Calculations with PBEsol in VASP were used to determine the biaxial strain in the (0001) plane at which the isotopically pure lattice thermal conductivity at 300 K of AlN (wurtzite) reaches 271.43 W/(m K), within 5.00 W/(m K). No settings other than -2, -1, 0, +1 and +2 % were considered in the calculations.

A first run is made at -2 %. It gives 360.68 W/(m K). The extreme setting used first gave too high a value. Consequently, only the settings on one side were left to be tried, and the run with 0 % followed, yielding 311.61 W/(m K). A straight line through the last two runs reaches the target at about +1.6 %. The nearest available setting is +2 %, which gives 256.29 W/(m K). The target is estimated at about +1.5 % by a straight line through the two latest runs. The nearest setting that can be used is +1 %, and it gives 283.57 W/(m K). Between the neighbouring settings +1 % and +2 % the result passes through the target 271.43 W/(m K), but neither setting gives a value within the tolerance. A straight line through the two results meets the target at about +1.4 %. The closer setting is +1 %, with 283.57 W/(m K).